On the biaxial strain in the (001) plane required for a given minimum direct gap of MgGa2GeN4 (I-4)

Calculations with PBE, performed in SIESTA, are used to determine the biaxial strain in the (001) plane at which MgGa2GeN4 (I-4) attains a minimum direct gap of 1.66 eV, to within 0.01 eV. The set of settings at which calculations were possible is limited to -0.75, 0, +0.75 and +1.5 %.

The first calculation, at 0 %, gives 1.74 eV. As the value is too high and the direction of change is not yet known, a further calculation is performed at +0.75 %. It gives 1.70 eV. A straight line through the last two results reaches the target at about +1.50 %. The nearest available setting is +1.5 %, which gives 1.66 eV. The result is therefore within the tolerance, and the search concludes.

All of the calculations mentioned in the preceding paragraphs are summarised below in chronological order.

| strain (%) | minimum direct gap (eV) |
|---|---|
| 0 | 1.74 |
| 0.75 | 1.70 |
| 1.5 | 1.66 |